**Minimum direct gap of SrMgHfTiO6 (F-43m) as a function of pressure**

Runs with PBEsol in ABINIT are used to find the pressure at which SrMgHfTiO6 (F-43m) reaches a minimum direct gap of 1.693 eV. A deviation of up to 0.007 eV is accepted. Calculations can be done for 0, 2, 4 and 8 GPa and for no other setting.

A run at 4 GPa comes first. It gives 1.726 eV. The value is above the target. The direction is not yet known, so a second run follows at 0 GPa. It gives 1.656 eV. A straight line through the last two runs reaches the target at about 2.1 GPa. The nearest available setting is 2 GPa. It gives 1.692 eV. This result meets the target. The search stops after three runs.